The aim was to find, among 11 crystals of space group P3m1 that contain arsenic, one whose maximum zone-centre phonon frequency without LO shift is 227.06 cm⁻¹ to within 10.00 cm⁻¹. I used PET-OMat-S in UPET and calculated one candidate at a time.

Values of the mean nearest-neighbour distance from earlier calculations are available for all candidates. They are listed here.

| candidate | mean nearest-neighbour distance (Å) |
|---|---|
| Ga2InBAs4 | 2.37 |
| MnRhBiAs | 2.60 |
| Al3AsP2 | 2.40 |
| InAu2As2P | 2.51 |
| Ga3AsP2 | 2.40 |
| In3AsP2 | 2.59 |
| GaIn2As2N | 2.32 |
| Al4SbAs3 | 2.51 |
| V4MoAs4C | 2.41 |
| B3AsPN | 1.81 |
| Al2AsP | 2.41 |

I relied on a trend seen in earlier results for crystals of space group P3m1 that contain arsenic: where the mean nearest-neighbour distance is larger, the maximum zone-centre phonon frequency without LO shift mostly falls.

The first candidate is GaIn2As2N, and its maximum zone-centre phonon frequency without LO shift comes out as 528.74 cm⁻¹. Since the result is too high, the next candidate has a larger mean nearest-neighbour distance. I chose MnRhBiAs (2.60 Å), which gives 227.56 cm⁻¹. I therefore take this crystal as the answer to the search, after two runs in total.